The goal is to find, among 8 crystals of three elements, one with a minimum direct gap of 2.06 eV to within 0.10 eV. We compute the minimum direct gap candidate by candidate, using r2SCAN in VASP. Here is the formation energy for every candidate, taken from earlier calculations:

```
candidate  structure  formation energy (eV/atom)
SiGeO4          Fmmm                      -2.341
NbInO4         I-4m2                      -2.468
Si5Ge6Sn          Cm                       0.046
KSbS2           R-3m                      -0.794
Al3InP4        I-42m                      -0.650
TaBiO4          Cmmm                      -2.269
CsTlCl3        Fm-3m                      -1.550
Mg3ZnO4         Cmmm                      -2.672
```

So for crystals of three elements, earlier results say the formation energy and the minimum direct gap mostly move in opposite directions. A higher formation energy tends to mean a smaller minimum direct gap, and we pick on that basis.

Starting with NbInO4, we get a minimum direct gap of 2.84 eV. That is too high, so a crystal with a higher formation energy comes next: TaBiO4, with a formation energy of -2.269 eV/atom. It gives 2.11 eV. So this is the crystal we were looking for.